Which of the 11 crystals that contain titanium has a mean nearest-neighbour distance of 2.1547 Å, within 0.0300 Å? We calculate the mean nearest-neighbour distance of one candidate after another with SevenNet-0 in SevenNet 0.13.0.

The mean atomic mass is already known for every candidate and is listed below:

| candidate | mean atomic mass (u) |
|---|---|
| Ti5Nb2C3N4 (R3m) | 37 |
| TiVO4 (I-4m2) | 27 |
| HfTiO (P2/c) | 81 |
| TiNbSiGe (Pm) | 60 |
| Ti4Co3Ni5Sn4 (P-43m) | 71 |
| TiO2 (P6_422) | 27 |
| TiMnCo4Sn2 (P4/nmm) | 72 |
| TiRu (CsCl type) | 74 |
| TiTaW2 (P2/m) | 149 |
| TiCrO4 (Cmmm) | 27 |
| SrCaTi2O6 (Pmm2) | 32 |

For crystals that contain titanium, earlier results indicate that the mean atomic mass and the mean nearest-neighbour distance mostly rise together, with a higher mean atomic mass going with a larger mean nearest-neighbour distance. We let this guide the search.

Beginning with TiVO4, we find a mean nearest-neighbour distance of 1.9369 Å. The value is too low. A higher mean atomic mass should help, so we take TiNbSiGe, whose mean atomic mass is 60 u, and obtain 2.5487 Å. On a straight line through the last two points, the target corresponds to a mean atomic mass of about 39 u. We therefore take Ti5Nb2C3N4, whose mean atomic mass of 37 u is the closest left, and obtain 2.1543 Å. With 2.1543 Å, Ti5Nb2C3N4 meets the target of 2.1547 Å, and the search ends after three runs.